# Reaching a wanted mean nearest-neighbour distance in InAg (WC type) by adjusting the thickness of a film with (11-20) faces

For InAg (WC type), we look for the thickness of a film with (11-20) faces that brings the mean nearest-neighbour distance to 2.8060 Å, allowing a deviation of 0.0010 Å, and we do so by running PBEsol calculations in Quantum ESPRESSO 7.5. We should keep in mind that runs are possible only at 6.3, 7.9, 9.5 and 11.1 Å.

At 7.9 Å, the first calculation gives a value of 2.8041 Å. This is too low, and a single run does not tell us which way to move, so we make a second run at 6.3 Å. It gives 2.7731 Å. Having gone the wrong way with the last step, we now run at 11.1 Å, on the other side, and obtain 2.8123 Å. Because the target sits between the results at 7.9 Å and 11.1 Å, we next try 9.5 Å, between those settings, and find 2.8066 Å. The result therefore lies close enough to the target of 2.8060 Å, and we stop after four runs.

The table below collects all of the runs just described, listed in the order in which they were carried out.

```
thickness (Å),mean nearest-neighbour distance (Å)
7.9,2.8041
6.3,2.7731
11.1,2.8123
9.5,2.8066
```